### The biaxial strain in the (001) plane at which Mn3CoNi4 (Cmmm) reaches a given strain normal to the plane

At what biaxial strain in the (001) plane does the strain normal to the plane of Mn3CoNi4 (Cmmm) come to 1.26 %, within 0.10 %? This is answered by calculations with PET-OMat-S, carried out in UPET 0.3.1. The settings covered by the runs are -1.6, -0.8, +0.8 and +1.6 %. No other settings can be checked with this data.

Starting at +1.6 %, the calculation gives -1.13 %.

We know that a crystal that is stretched in a plane usually gets thinner across it. With the value so far too low, the next run is placed at +0.8 %. It gives -0.57 %.

Drawing a straight line through the last two results puts the target near -1.81 %. The closest setting that can be used is -1.6 %, and it gives 1.23 %.

The result is within the tolerance, so the search stops here.